## The maximum gap near the Fermi level of gallium-doped crystals and a search for a target value

Here we search 13 gallium-doped crystals for a maximum gap near the Fermi level of 4.72 eV. The tolerance is 0.20 eV. We calculate one candidate after the other with r2SCAN+rVV10 in the unnamed plane-wave code.

First, the distance to the site's neighbours of every candidate. Earlier calculations give these values:

| candidate | crystal structure | defect | mean distance to neighbours (Å) |
|---|---|---|---|
| YScSi2O7 | C2 | Ga-doped, cell of 33 atoms | 1.8187 |
| Sr2NbAlO6 | Fm-3m | Ga-doped, cell of 40 atoms | 1.9478 |
| Si2Ge3Sn | Cm | Ga-doped, cell of 36 atoms | 2.4620 |
| InS | Pnnm | Ga-doped, cell of 32 atoms | 2.4436 |
| Ge3SnSe3S | Pm | Ga-doped, cell of 32 atoms | 2.4631 |
| CaTiGeO5 | C2/c | Ga-doped, cell of 32 atoms | 1.8296 |
| Mg3Zn2CdO6 | P31m | Ga-doped, cell of 36 atoms | 1.8630 |
| SrTiO3 | cubic perovskite | Ga-doped, cell of 40 atoms | 1.9711 |
| ZnAg2GeTe4 | I-4 | Ga-doped, cell of 32 atoms | 2.6183 |
| AlPO4 | I-4 | Ga-doped, cell of 30 atoms | 1.8166 |
| MgCu2SiS4 | Pmn2_1 | Ga-doped, cell of 32 atoms | 2.2638 |
| GeSnSeS | Pm | Ga-doped, cell of 32 atoms | 2.4666 |
| ZnMoO4 | P2/c | Ga-doped, cell of 24 atoms | 2.0036 |

Among gallium-doped crystals, a larger distance to the site's neighbours mostly goes with a smaller maximum gap near the Fermi level, according to earlier results. That helps us pick the next candidate.

1. We start with Ga-doped Sr2NbAlO6. The result is 3.57 eV.
2. We are below the target. So we look for a smaller distance to the site's neighbours. Ga-doped AlPO4, at 1.8166 Å, gives 6.24 eV.
3. A linear estimate through the last two points gives a distance to the site's neighbours of about 1.8913 Å. Among the remaining crystals, Ga-doped Mg3Zn2CdO6 is nearest (1.8630 Å). We get 1.74 eV.
4. This is too low, so we go to a crystal with a smaller distance to the site's neighbours. That is Ga-doped YScSi2O7, with 1.8187 Å. Its result is 4.80 eV.

It meets the target within the tolerance. We have found our crystal.